### Finding the pressure that gives LaTiO3 (P-3m1) its wanted mean nearest-neighbour distance

This search asks at which pressure LaTiO3 (P-3m1) reaches a mean nearest-neighbour distance of 2.1344 Å, within 0.0020 Å. SevenNet with SevenNet-0 supplies the values. The available runs use 0, 2.5, 5 and 10 GPa, and nothing lies in between.

At 0 GPa, the first calculation yields 2.1639 Å.

The current result is too high. Since pressure usually brings the atoms closer together, the next run moves to 5 GPa, which gives 2.1484 Å.

A linear estimate from the last two runs puts the target near 9.5 GPa. We run the nearest available setting, 10 GPa, and obtain 2.1335 Å.

This lies within the tolerance, so the search stops after three runs.